**Share of Al replaced by Ga required for a target lattice parameter c in Al3SbAs2 (Imm2)**

Calculations with r2SCAN in the unnamed plane-wave code determine the share of Al replaced by Ga at which Al3SbAs2 (Imm2) has a lattice parameter c of 5.833 Å, to within 0.001 Å. Runs are available only at 0, 16.7, 50, 83.3 and 100 %.

The search begins at 100 %, with a result of 5.820 Å. The first run used the setting at one end of the range, and its value came out too low. That leaves only the settings on one side, so 50 % is tried next. It gives 5.833 Å. This meets the target of 5.833 Å within tolerance, so no further runs are needed.